For AlP (zinc blende), the task is to locate the biaxial strain in the (001) plane that gives a strain normal to the plane of 0.5 %, with a tolerance of 0.1 %. The runs are done with LDA in GPAW. The calculations can only be run at the following settings: -1, -0.5, +0.5 and +1 %.

The first run, at +1 %, gives -1.1 %.
Our current result is too low. We know from physics that a crystal that is stretched in a plane usually gets thinner across it. This points to -0.5 % as the next setting, and the calculation gives 0.5 %.
With this value inside the tolerance, the search is complete after two runs.